Task: find the strain along [001] under uniaxial stress at which the mean nearest-neighbour distance of BaNiS2 (P4/nmm) reaches 2.4955 Å, within 0.0010 Å. We answer this with WC calculations in SIESTA. Only the settings -1, 0, +1 and +2 % can be used for the runs.

We start at 0 %. The result is 2.4905 Å.

The current value is too low. Because stretching a crystal usually moves its atoms apart, the next setting is +2 %. This run gives 2.5002 Å.

A straight line through the last two points crosses the target near +1.0 %. The closest setting we can run is +1 %. It gives 2.4954 Å.

The result is within the tolerance. The search is done.